Which of these 12 films that contain molybdenum reaches a density of states near the Fermi level of 0.932 states/eV per atom within 0.030 states/eV per atom? Running them in turn with PBEsol in VASP 6.6.1. Below is the mean nearest-neighbour distance for every candidate, taken from earlier calculations.

```
candidate       crystal structure                     film  mean nearest-neighbour distance (Å)
W7Mo2(001)                      –  14 Å, Mo at the surface                               2.6837
TaNbMo2(110)              Heusler                    4.5 Å                               2.6314
Ti2Mo2CN(100)               I-4m2                    8.4 Å                               2.0114
WMoO5(010)                   Amm2                    3.7 Å                               1.8471
Pt2Mo(010)                   Immm                    5.9 Å                               2.7114
TaW2Mo(001)                  C2/c                    4.5 Å                               2.6030
Ni3Mo2Si4(111)                  –   9 Å, Mo at the surface                               2.3119
Ti2VMoN2(100)                Imm2                    8.0 Å                               1.9700
TiMoC(11-20)                 P3m1                    6.0 Å                               2.0364
TaMoC2(100)                  Imm2                    8.8 Å                               2.1159
NbW2Mo2(010)                 Fmmm                    6.7 Å                               2.6882
WMo(010)                     Cmme                    4.4 Å                               2.5629
```

Earlier results on films that contain molybdenum: mean nearest-neighbour distance and density of states near the Fermi level mostly rise together. A larger mean nearest-neighbour distance usually means a higher density of states near the Fermi level. This guides which candidate to try.

1. First candidate: W7Mo2(001). Density of states near the Fermi level: 0.678 states/eV per atom.
2. Too low a result points to a larger mean nearest-neighbour distance, and Pt2Mo(010), at 2.7114 Å, is calculated next, yielding 1.358 states/eV per atom.
3. The value is too high. With a smaller mean nearest-neighbour distance of 2.6882 Å, NbW2Mo2(010) is next and gives 0.912 states/eV per atom.

That matches the target of 0.932 states/eV per atom. This is the crystal we looked for.